## Search over pressure for a set density of NbAlO4 (P2_1/c)

The question is which pressure brings the density of NbAlO4 (P2_1/c) to 5.331 g/cm³, within 0.009 g/cm³. Calculations with MACE-MPA-0 in MACE answer it. The set of possible settings is limited to 0, 3, 6 and 9 GPa.

The search starts at 0 GPa. The result is 5.269 g/cm³. So far the result is too low. Since pressure raises the density, the next setting is 6 GPa. It gave 5.391 g/cm³. A straight line through the last two runs reaches the target near 3.0 GPa. The nearest available setting is 3 GPa. It gives 5.332 g/cm³. The value falls inside the tolerance. The search took three runs in all.